Calculations with SevenNet-l3i5 in SevenNet are used to search 12 crystals that contain palladium. The target is a transverse speed of sound of 2.010 km/s, with a tolerance of 0.060 km/s. One candidate is calculated at a time.

We begin with known results. Earlier calculations provide the volume per atom of each candidate, as listed below.

```
candidate           volume per atom (Å³)
Ni3PdSi4 (Pmc2_1)                   13.0
Pd4W (I4/m)                         15.2
Co3Ni7PdPt (Pmmm)                   11.8
Cu3Pd (Cu3Au type)                  12.8
InAg2AuPd (R3m)                     18.5
CoAg4PdSn2 (Pm)                     17.7
PdPtSiGe (Pm)                       16.1
NiPd3Pt2Si3 (Amm2)                  14.1
Pd4Si3Ge (Pm)                       15.5
MnCoCu3Pd3 (Pmm2)                   13.7
FeCoPd2 (Pmmm)                      13.4
MnCoPd3Pt3 (P-4m2)                  14.9
```

Earlier results for crystals that contain palladium show a pattern. Those with a larger volume per atom mostly have a lower transverse speed of sound. This guides the choice of candidates.

A first calculation, for PdPtSiGe, gives a transverse speed of sound of 1.664 km/s. Too low. We move to a smaller volume per atom and select MnCoPd3Pt3, with 14.9 Å³. There the value is 2.303 km/s. A linear estimate from the last two results points to a volume per atom near 15.5 Å³. The closest candidate left is Pd4Si3Ge, with 15.5 Å³. Its value is 2.039 km/s. This is the crystal we were looking for.